The task is to find the strain along [0001] under uniaxial stress at which Ge3N4 (P6_3/m) has a uniaxial stress of 2.4 GPa, allowing a deviation of 0.5 GPa. To do so, we perform calculations with MACE-MPA-0 in MACE 0.3.16. It should be kept in mind that runs are possible at -1.6, -0.8, +0.8 and +1.6 % and at no other settings.

At +1.6 %, the calculated value is 4.6 GPa.

The current value is too high. From physics we expect the following: more stretching needs more tensile stress. Following this, we continue with −0.8 % and obtain −2.3 GPa.

The last two runs define a straight line, which crosses the target at approximately +0.83 %. At the nearest available setting, +0.8 %, we obtain 2.4 GPa.

This lies within the tolerance, and we stop the search at this point.